## Mg4GaCuO6 (P2/m): pressure required for a given lattice parameter b

Task: find the pressure at which the lattice parameter b of Mg4GaCuO6 (P2/m) reaches 3.038 Å, within 0.003 Å. Calculations use SevenNet-l3i5 in SevenNet 0.13.0. Only 0, 2, 4 and 8 GPa are available as settings for the runs.

Starting at 0 GPa, the result is 3.071 Å.

Status: the value is too high. It is known that pressure usually shortens the lattice parameters. Setting 2 GPa lies on the side this indicates, and its result is 3.053 Å.

The last two runs, joined by a straight line, point to roughly 3.7 GPa. Run at 4 GPa: 3.036 Å.

That meets the target of 3.038 Å within the set tolerance, so no further runs are needed.